From 11 crystals that contain yttrium, a crystal with an effective hole mass of 0.530 mₑ, within 0.030 mₑ, was sought. Each candidate was calculated individually with PBEsol in VASP. Values of the minimum direct gap from earlier calculations are given for all candidates in the table that follows.

```json
[
  {"candidate": "YAlN2", "structure": "P4/mmm", "minimum direct gap (eV)": 0.50},
  {"candidate": "Y2Ge2Te5", "structure": "P-3m1", "minimum direct gap (eV)": 0.90},
  {"candidate": "YSc4In2N7", "structure": "Cm", "minimum direct gap (eV)": 0.84},
  {"candidate": "YAlO3", "structure": "P6_3/mmc", "minimum direct gap (eV)": 3.94},
  {"candidate": "YAlP2", "structure": "P3m1", "minimum direct gap (eV)": 1.52},
  {"candidate": "YAl4InN6", "structure": "P3m1", "minimum direct gap (eV)": 1.52},
  {"candidate": "YSc3Al2N6", "structure": "Pmm2", "minimum direct gap (eV)": 0.41},
  {"candidate": "Y3GeN3O2", "structure": "Fmm2", "minimum direct gap (eV)": 2.42},
  {"candidate": "YScTa2O8", "structure": "C2", "minimum direct gap (eV)": 3.84},
  {"candidate": "Y3ScO6", "structure": "P3m1", "minimum direct gap (eV)": 4.14},
  {"candidate": "YAl6GaN8", "structure": "C2/m", "minimum direct gap (eV)": 2.75}
]
```

Candidates were selected using the trend found earlier for crystals that contain yttrium: a larger minimum direct gap mostly came with a larger effective hole mass.

The search began with Y3ScO6, which gave 0.952 mₑ. Since the value exceeded the target, the next candidate had a smaller minimum direct gap. This was YAl6GaN8 (2.75 eV), which gave 0.510 mₑ. This matched the target of 0.530 mₑ within the tolerance, so this crystal was the one being looked for.